Finding the biaxial strain in the (100) plane that gives CuAuSn2 (Pnnm) a desired density

At which biaxial strain in the (100) plane does the density of CuAuSn2 (Pnnm) come to 9.54 g/cm³, within a tolerance of 0.04 g/cm³? To answer this, a series of PBE+D3(BJ) calculations was run in CP2K. Calculations are available only at -1.5, 0, +1.5 and +3 %, so the answer can be given only in terms of these settings.

The search begins at 0 %, where the calculation yields 9.82 g/cm³. The present value is too high. Given that stretching a crystal usually lowers its density, the appropriate step is towards +3 %, and the run at that setting returned 9.41 g/cm³. A straight line through the last two runs reaches the target at about +2.0 %. The nearest available setting is +1.5 %, which gives 9.62 g/cm³. The search ends without a setting that meets the tolerance. The target of 9.54 g/cm³ lies between the results at the neighbouring settings +1.5 % and +3 %, yet neither comes close enough, the nearer being +1.5 % with 9.62 g/cm³. A straight line between the two results would reach the target at about +2.1 %.